# Determining the biaxial strain in its plane needed for a given mean nearest-neighbour distance of HfTiSe2S2 (single layer)

This section shows how the biaxial strain in its plane needed for a mean nearest-neighbour distance of 2.5187 Å in HfTiSe2S2 (single layer) can be found by calculation. We accept a deviation of 0.0010 Å and use PET-OMat-S in UPET. The calculations can be carried out only at the following settings: -1.6, -0.8, 0, +0.8 and +1.6 %.

We begin at 0 % and obtain 2.5138 Å. The current value is too low. From physics we expect the following: stretching a crystal usually moves its atoms apart. Following this, we continue with +1.6 % and obtain 2.5248 Å.

A linear estimate from the last two runs places the target near +0.71 %. The closest setting we can use is +0.8 %, and there the result is 2.5193 Å. This is within the tolerance of the target, so the search ends here after three runs.